Among 12 crystals that contain strontium, I wanted to find one with a longitudinal speed of sound of 5.4 km/s, allowing 0.2 km/s. Rather than calculating all of them, I computed the longitudinal speed of sound with PET-OMat-S in UPET for one candidate after another.

For each candidate the mean atomic mass is already known. It is listed in the following table.

```
candidate	mean atomic mass (u)
SrMg2Bi2 (P-3m1)	110.84
BaSr3Pb4 (Cm)	153.62
SrTiNi2Sb2 (R3m)	82.73
Sr2MnFeO6 (Fm-3m)	38.20
Sr3GaN3 (P6_3/m)	53.51
Sr2MnCrO6 (P4/mmm)	37.82
SrCo2O3 (Cmmm)	42.25
SrPdPt (P-4m2)	129.71
Na3SrYSe4 (P-43m)	62.38
Ba3SrPb4 (Cm)	166.05
Sr2GaSbO6 (Fm-3m)	46.27
SrSi2 (I4_1/amd)	47.93
```

In earlier results for crystals that contain strontium, the mean atomic mass and the longitudinal speed of sound have mostly moved in opposite directions, a higher mean atomic mass going with a lower longitudinal speed of sound. I follow this trend in picking the next candidate. The first candidate is BaSr3Pb4, with a longitudinal speed of sound of 2.6 km/s. As the value is too low, I went on to Na3SrYSe4, whose mean atomic mass of 62.38 u is lower. The calculation gives 3.7 km/s. Too low. The next choice is therefore Sr2MnCrO6, with a lower mean atomic mass of 37.82 u. Its result is 6.8 km/s. From the last two results, a linear estimate gives a mean atomic mass of about 48.91 u for the target. The candidate left with the closest mean atomic mass is SrSi2 (47.93 u), and it gives 5.4 km/s. This crystal is the one sought, and four runs were enough to find it.